Selection of crystals of space group P-6m2 that contain palladium by Fermi velocity

Which of 10 crystals of space group P-6m2 that contain palladium has a Fermi velocity of 2.94 ×10⁵ m/s, to within 0.20 ×10⁵ m/s? To answer this, the Fermi velocity is calculated for individual candidates in turn, using PBE in VASP.

For each candidate, the mean nearest-neighbour distance is already known from previous calculations and is listed below.

| candidate | mean nearest-neighbour distance (Å) |
|---|---|
| Pd2BiAs | 2.72 |
| CoNiPd | 2.45 |
| Mn2CoPd | 2.56 |
| CoNi2Pd | 2.49 |
| Co3Pd | 2.49 |
| Fe3Pd | 2.61 |
| Co2NiPd | 2.50 |
| Fe2CoPd | 2.53 |
| Pd2SnBi | 2.81 |
| Pd2TeSe | 2.74 |

Earlier results for crystals of space group P-6m2 that contain palladium show that those with a larger mean nearest-neighbour distance mostly have a higher Fermi velocity. This guides the choice of the next candidate.

Starting with CoNi2Pd, the calculation yields a Fermi velocity of 2.66 ×10⁵ m/s.

With the result too low, a candidate with a larger mean nearest-neighbour distance is selected, namely Co2NiPd at 2.50 Å. It yields 2.99 ×10⁵ m/s.

This crystal matches the target of 2.94 ×10⁵ m/s within the tolerance. The search ends after two runs.